## Adjustment of biaxial strain in the (0001) plane to meet a density specification for NbSi6C7 (R3m)

Target: a density of 3.639 g/cm³ for NbSi6C7 (R3m), within 0.010 g/cm³. The setting varied is biaxial strain in the (0001) plane, and the density is calculated with r2SCAN using the unnamed code. Runs are available only at -1, 0, +1 and +2 %.

The first run, at 0 %, gives 3.763 g/cm³. At this stage the value is too high. Given that stretching a crystal usually lowers its density, +2 % is the setting to try. It returns 3.637 g/cm³. The result meets the target (3.639 g/cm³) within tolerance. Search complete. Between the runs, interpolation puts exactly 3.639 g/cm³ at about +1.97 %.